**Transverse speed of sound of PbS (rock salt) as a function of share of Pb replaced by Sn**

We look for the share of Pb replaced by Sn at which PbS (rock salt) has a transverse speed of sound of 2.454 km/s. A deviation of up to 0.020 km/s is accepted. Each run is a PBEsol calculation with the unnamed code. The list of possible settings is fixed: 0, 25, 50, 75 and 100 %. Runs at other settings are not possible.

At 25 %, the first calculation gives 2.122 km/s.

We are below the target. With one point the direction is unclear, so the next run is at 50 %. It yields 2.216 km/s.

The last step went the right way but not far enough. The next run is further on, at 100 %. It gives 2.468 km/s.

The result falls within the tolerance. The search is done, with three runs in total.

All runs from this page are collected here. They appear in the order they were made.

```
share replaced (%)  transverse speed of sound (km/s)
25                                             2.122
50                                             2.216
100                                            2.468
```